Which of these 10 films with (010) faces that contain tin has a surface energy of 0.39 J/m², within 0.03 J/m²? We calculate the surface energy for one candidate at a time, using PET-OMat-S in UPET.

Earlier calculations give us the mean nearest-neighbour distance of every candidate, listed here:

| candidate | crystal structure | film | mean nearest-neighbour distance (Å) |
|---|---|---|---|
| Ge2Sn2Te3Se(010) | Cm | 8.6 Å | 2.785 |
| GeSnTe2(010) | Cm | 10.7 Å | 2.826 |
| Si6Ge2SnC3(010) | Cm | 10.8 Å | 2.029 |
| CuAg3Sn2(010) | Immm | 6.3 Å | 2.792 |
| GeSnN2(010) | Ima2 | 7.7 Å | 1.925 |
| SnS(010) | Pnma | 6.0 Å | 2.521 |
| InAg2Sn(010) | P2_1/m | 7.4 Å | 2.942 |
| SiGe3SnPb2C(010) | Amm2 | 12.4 Å | 2.382 |
| Si3Ge4Sn2C(010) | Imm2 | 4.0 Å | 2.416 |
| Y2AlSi2Sn(010) | C2/m | 6.2 Å | 2.754 |

Earlier results for films with (010) faces that contain tin show that those with a larger mean nearest-neighbour distance mostly have a lower surface energy. We use this to guide our choice.

The first candidate is Si6Ge2SnC3(010), which gives 1.19 J/m².

The value is above the target. We move to a larger mean nearest-neighbour distance and pick InAg2Sn(010), with 2.942 Å, which gives 0.39 J/m².

So this is the crystal we were looking for, and the search stops here after two runs.